Tuning the mean nearest-neighbour distance of TiSe2 (CdI2 type) by varying the biaxial strain in the (0001) plane

The task is to find the biaxial strain in the (0001) plane that gives TiSe2 (CdI2 type) a mean nearest-neighbour distance of 2.5395 Å within 0.0020 Å. Each run is an r2SCAN+D3(BJ) calculation in VASP. The set of possible settings is fixed: -2, -1, 0, +1 and +2 %.

Starting at 0 %, the result is 2.5462 Å. So far the value is too high. The next setting follows from the fact that stretching a crystal usually moves its atoms apart, which points to -2 %. Its result is 2.5308 Å. The straight line through the two most recent points crosses the target at about -0.9 %. Running at -1 %, the nearest option, gives 2.5383 Å. That result is within the tolerance of the target, which ends the search.